Aim: to find which of 8 crystals of space group R3 that contain phosphorus has a maximum zone-centre phonon frequency without LO shift of 296.74 cm⁻¹, within 20.00 cm⁻¹. The maximum zone-centre phonon frequency without LO shift is calculated with PET-OMat-S in UPET, one candidate at a time. Earlier calculations give the following values of volume per atom for the candidates.

| candidate | volume per atom (Å³) |
|---|---|
| TaWMoP3 | 15.011 |
| Li2TaPO6 | 9.093 |
| B6PN5 | 6.886 |
| In7As6P | 29.178 |
| Cr2BiPO6 | 12.816 |
| TaNb5P6 | 19.559 |
| AlGa5Sb3P3 | 25.410 |
| V3Al3P8 | 22.101 |

Within crystals of space group R3 that contain phosphorus, the volume per atom and the maximum zone-centre phonon frequency without LO shift have so far tended to move in opposite directions, those with a larger volume per atom mostly having a lower maximum zone-centre phonon frequency without LO shift. This informs the selection.

1. First to be calculated is V3Al3P8, with 446.60 cm⁻¹.
2. Above target. Next: AlGa5Sb3P3, larger volume per atom (25.410 Å³). Result: 402.93 cm⁻¹.
3. This is too high, so a crystal with a larger volume per atom is taken next: In7As6P, with 29.178 Å³. It gives 287.96 cm⁻¹.

This crystal is therefore the one sought, and no further candidates are examined.